The search seeks, among 10 crystals of space group Imma, one with a minimum direct gap of 5.3 eV to within 0.2 eV, calculating each candidate in turn with HSE06 in VASP 6.6.1. The crystal structures were relaxed beforehand with r2SCAN.

The table lists the known mean atomic mass of every candidate.

| candidate | mean atomic mass (u) |
|---|---|
| Zn2SnO4 | 44.8 |
| BaHfTi2O7 | 47.6 |
| Ca3GeS | 45.0 |
| TiSnS4 | 49.1 |
| ZnAlGaO4 | 32.3 |
| ScZnAlO4 | 28.8 |
| TiSnO3 | 42.9 |
| LiBiTeO6 | 48.8 |
| InGaZnO4 | 44.8 |
| ZnAlInO4 | 38.7 |

For crystals of space group Imma, earlier results indicate that the minimum direct gap mostly falls as the mean atomic mass rises: a higher mean atomic mass usually means a smaller minimum direct gap. This informs the selection.

The first calculation, of Zn2SnO4, yields 2.8 eV. Since the value is too low, ZnAlGaO4 follows, with its lower mean atomic mass of 32.3 u. The result is 5.2 eV. This crystal meets the criterion, and the search concludes after two runs.